Search over biaxial strain in the (100) plane for a target volume per atom of MnFeNi3Pd3 (P-4m2)

The aim is a volume per atom of 12.90 Å³ for MnFeNi3Pd3 (P-4m2), within 0.02 Å³, and the biaxial strain in the (100) plane needed for it is determined by calculation (PET-OMat-S, UPET 0.3.1). The choice of setting is confined to -2.4, -1.6, -0.8 and 0 %, as runs cannot be performed anywhere else.

A first run was made at 0 %, giving 13.11 Å³. With the value so far being too high, the search is moved towards -0.8 %, because stretching a crystal usually gives it more volume. This run gives 13.03 Å³. A linear estimate from the last two runs places the target near -2.10 %. The closest available setting is -2.4 %, where 12.84 Å³ was obtained. A straight line through the last two runs reaches the target at about -1.89 %. The nearest available setting, -1.6 %, was run next and gave 12.94 Å³. No available setting meets the tolerance. The results for the neighbouring settings -2.4 % and -1.6 % enclose the target of 12.90 Å³, and the closer of the two is obtained with -1.6 %, at 12.94 Å³. Linear interpolation between them places the target at about -1.92 %.